# Determination of the strain along [001] under uniaxial stress at which Cu3Au (Cu3Au type) attains a specified density

The question considered is which strain along [001] under uniaxial stress brings the density of Cu3Au (Cu3Au type) to 12.249 g/cm³, with a tolerance of 0.004 g/cm³. It is answered by r2SCAN calculations in VASP 6.6.1. The search is restricted to the computed settings, namely 0, +1, +2 and +3 %.

The search begins at 0 %, where the result is 12.333 g/cm³. As stretching a crystal usually lowers its density, and the value obtained so far was too high, the search continued with +1 %. The result was 12.314 g/cm³. The last step moved in the right direction but not far enough. The next run, at +2 %, gives 12.285 g/cm³. A linear estimate from the last two results places the target near +3.2 %. The closest setting, +3 %, gives 12.248 g/cm³. As the result falls within the tolerance, the search is complete.